The task is to pick, from 13 films that contain oxygen, a crystal whose electron affinity is 3.95 eV, give or take 0.10 eV. Each candidate is calculated in turn with LDA, using the unnamed plane-wave code. The following table gives one value per candidate: its band gap, as found in earlier calculations.

\begin{tabular}{lrrr}
\hline
candidate & crystal structure & film & band gap (eV) \\
\hline
LaYO3(001) & C2/m & 11.4 Å & 3.53 \\
La3LuO6(010) & Cm & 3.8 Å & 2.73 \\
Ga2O3(001) & C2/m & 5.6 Å & 1.54 \\
LuTaO4(010) & Pc & 10.1 Å & 3.68 \\
CaMoO4(001) & I4\_1/a & 11.1 Å & 3.29 \\
SiO2(100) & rutile & 8.4 Å & 4.81 \\
InGaZnO4(11-20) & R3m & 4.9 Å & 1.12 \\
MgSiO3(11-20) & R-3 & 9.4 Å & 3.74 \\
CdO(10-10) & – & 12 Å, Cd at the surface & 0.19 \\
Sr2ZrTiO6(100) & I4/m & 8.3 Å & 3.02 \\
ScInCdO4(11-20) & R3m & 8.5 Å & 1.60 \\
ZrSi3O8(010) & Cmmm & 9.4 Å & 2.23 \\
ScInO3(10-11) & R-3 & 13.2 Å & 2.39 \\
\hline
\end{tabular}

Let us use what is already known about films that contain oxygen. For these crystals, earlier results show that a larger band gap mostly comes with a smaller electron affinity, and this helps us decide which candidate to try.

Our first choice is La3LuO6(010), and the calculation gives 1.69 eV.

Since the value is too low, a crystal with a smaller band gap is chosen next. This is CdO(10-10), with 0.19 eV, and it gives 5.72 eV.

From a straight line through the two most recent results, we aim for a band gap of about 1.31 eV. The nearest candidate left is InGaZnO4(11-20), at 1.12 eV, and the calculation gives 4.92 eV.

Joining the last two results with a straight line points to a band gap near 2.25 eV. We choose ZrSi3O8(010), whose band gap of 2.23 eV is closest, and get 4.66 eV.

Since the value exceeds the target, the next candidate should have a larger band gap. The calculation for ScInO3(10-11), whose band gap is 2.39 eV, gives 4.02 eV.

This lies close enough to 3.95 eV, so the search ends with this crystal after five runs.